The target is a formation energy of −1.744 eV/atom, within 0.080 eV/atom, among 9 crystals of space group Cmmm. Calculations with r2SCAN in the unnamed plane-wave code were done for one candidate at a time. The following table shows the volume per atom of each candidate, which was obtained in earlier calculations.

\begin{tabular}{lr}
\hline
candidate & volume per atom (Å³) \\
\hline
Ta2SiGe & 16.12 \\
Al3CuRu2 & 13.11 \\
NbW7 & 16.12 \\
NbSbO4 & 13.39 \\
BaZn3O4 & 15.55 \\
CuBiF4 & 15.26 \\
TiW7 & 15.92 \\
NbBiO4 & 14.12 \\
NbAsO4 & 11.97 \\
\hline
\end{tabular}

Previous results indicate that, for crystals of space group Cmmm, those with a larger volume per atom tend to have a higher formation energy as well. I used this to select the candidates.

The calculation for NbBiO4, the first candidate, gives −2.123 eV/atom.

As this is too low, a crystal with a larger volume per atom was needed, and CuBiF4, at 15.26 Å³, gives −1.939 eV/atom.

Since the result is too low, I moved to BaZn3O4, whose volume per atom is larger at 15.55 Å³, and this gives −1.696 eV/atom.

Since this is within the tolerance, the search ended here with the crystal that was being looked for, having needed three runs.